Goal: the biaxial strain in its plane at which the mean nearest-neighbour distance of Ge2SeS (single layer) reaches 2.4202 Å, within 0.0010 Å. Calculations use SevenNet-l3i5 in SevenNet. The available settings are -2, -1, 0, +1 and +2 %. No others can be run.

The search starts at +2 %, which gives 2.4150 Å. An extreme setting was used for the first run. The value it gave was too low. The search can only move one way from there. 0 % came next. It gave 2.4266 Å.

Drawing a straight line through the two latest runs points to about +1.1 %. So the next run is at +1 %, which gives 2.4204 Å. This lies within the tolerance. The search ends.